Among 14 crystals that contain indium, a crystal is sought whose density lies within 0.200 g/cm³ of 8.947 g/cm³. The density is obtained candidate by candidate from OFR2 calculations in VASP.

Each candidate's mean atomic mass, known beforehand, is given in the following table.

```json
[
  {"candidate": "Zr2TiIn", "structure": "P4/mmm", "mean atomic mass (u)": 86.28},
  {"candidate": "In2Au", "structure": "antifluorite", "mean atomic mass (u)": 142.20},
  {"candidate": "In2BiSb", "structure": "P4mm", "mean atomic mass (u)": 140.09},
  {"candidate": "InBi", "structure": "P4/nmm", "mean atomic mass (u)": 161.90},
  {"candidate": "In2SbAs", "structure": "P4/mmm", "mean atomic mass (u)": 106.58},
  {"candidate": "Hf2InC", "structure": "P6_3/mmc", "mean atomic mass (u)": 120.95},
  {"candidate": "InAgSe2", "structure": "I-42d", "mean atomic mass (u)": 95.16},
  {"candidate": "InSb", "structure": "wurtzite", "mean atomic mass (u)": 118.29},
  {"candidate": "Hf2InN", "structure": "P6_3/mmc", "mean atomic mass (u)": 121.45},
  {"candidate": "InN", "structure": "WC type", "mean atomic mass (u)": 64.41},
  {"candidate": "GaInAs2", "structure": "P3m1", "mean atomic mass (u)": 83.60},
  {"candidate": "InAs", "structure": "rock salt", "mean atomic mass (u)": 94.87},
  {"candidate": "Nb2GaInO8", "structure": "P2", "mean atomic mass (u)": 41.53},
  {"candidate": "Mg2InN", "structure": "R-3m", "mean atomic mass (u)": 44.36}
]
```

The choice among the candidates draws on earlier results for crystals that contain indium, in which those with a higher mean atomic mass mostly also have a higher density. The first candidate is Nb2GaInO8, whose density comes out as 6.087 g/cm³. The result lies below the target. Accordingly, Zr2TiIn was selected, whose mean atomic mass of 86.28 u is higher. Its calculation yielded 6.850 g/cm³. The last result is too low, so a crystal with a higher mean atomic mass was taken next: InSb, with a mean atomic mass of 118.29 u. It gave 5.714 g/cm³. Against expectation, the value for InSb lies further from the target, so the mean atomic mass cannot account for everything. The search is continued nonetheless. Because the result is too low, a candidate with a higher mean atomic mass followed, namely InBi with 161.90 u. The calculated value is 8.993 g/cm³. This crystal meets the requirement, and the search is accordingly closed.